Finding the right biaxial strain in the (001) plane for the mean nearest-neighbour distance of TaNbAl6 (P4/mmm)

This search looks for the biaxial strain in the (001) plane that gives TaNbAl6 (P4/mmm) a mean nearest-neighbour distance of 2.721 Å, within 0.003 Å. Each run is a calculation with PBEsol in GPAW. The calculations could be run only at -1, -0.5, 0, +0.5 and +1 %.

We start at 0 %. The result is 2.708 Å.

The result is too low. Basic physics says that stretching a crystal usually moves its atoms apart. This makes +0.5 % the sensible next setting. It returns 2.721 Å. That counts as a match for 2.721 Å. The search stops after two runs.